Sommerfeld coefficient as a criterion for choosing among crystals that contain rhodium

Calculations with PBEsol+DMFT in w2dynamics are made, one candidate after another, to find which of 8 crystals that contain rhodium reaches a Sommerfeld coefficient of 4.404 mJ/(K²·mol of atoms) within 0.100 mJ/(K²·mol of atoms). The crystal structures had previously been relaxed with r2SCAN, and these calculations were made on the relaxed structures. DMFT describes the paramagnet at 600 K.

Previous calculations have established the quasiparticle mass enhancement of all candidates. The values are collected in the table that follows.

| candidate | structure | mass enhancement |
|---|---|---|
| TaRh6Mo | P-6m2 | 1.163 |
| VRh | CsCl type | 1.909 |
| PtRhSi | half-Heusler | 1.058 |
| NbRh | P4/mmm | 1.125 |
| PtRh | P4/nmm | 1.161 |
| CuRh2 | I4/mmm | 1.230 |
| RhW | P4/mmm | 1.041 |
| ScRhGe | P-62m | 1.055 |

The choice follows a trend seen in earlier results for crystals that contain rhodium, in which a larger quasiparticle mass enhancement mostly goes with a larger Sommerfeld coefficient. The search begins with NbRh. Its Sommerfeld coefficient is calculated to be 2.136 mJ/(K²·mol of atoms). This is too low, so a crystal with a larger quasiparticle mass enhancement is taken next: CuRh2, whose quasiparticle mass enhancement is 1.230. It gives 4.476 mJ/(K²·mol of atoms). This crystal is the one sought, and the search concludes after two runs.